Which of 9 crystals that contain sulfur has a band gap of 0.92 eV, within 0.04 eV, is determined by calculating the band gap of one candidate at a time with vdW-DF-cx in Quantum ESPRESSO. Structural relaxation preceded the calculations and was carried out with PBEsol. The candidates and their known mean atomic mass are listed below.

```
candidate           mean atomic mass (u)
Ge5TeSe2S2 (R-3m)                  71.28
GaCu2BS4 (I-4)                     41.98
ZnCd3Te2SeS (Pm)                   96.11
BaZrS3 (Pnma)                      64.95
MgTiBi2S6 (R3)                     68.25
Zn2CdSe2S (P3m1)                   72.20
ZnPbS2 (Pmmn)                      84.17
Hg5SeS4 (Cm)                      121.02
AgBi2S3Cl (P2_1/m)                 93.92
```

The selection relies on a trend seen in earlier results for crystals that contain sulfur: a higher mean atomic mass mostly accompanies a smaller band gap.

1. The first calculation, for Ge5TeSe2S2, gives 0.00 eV.
2. The result is too low. The next candidate therefore has a lower mean atomic mass: GaCu2BS4, at 41.98 u, which gives 1.78 eV.
3. A linear estimate from the last two results puts the target near a mean atomic mass of 56.14 u. The nearest remaining candidate is BaZrS3 (64.95 u), which yields 0.94 eV.

With this result the target of 0.92 eV is met within the tolerance, and the search among the crystals ends here.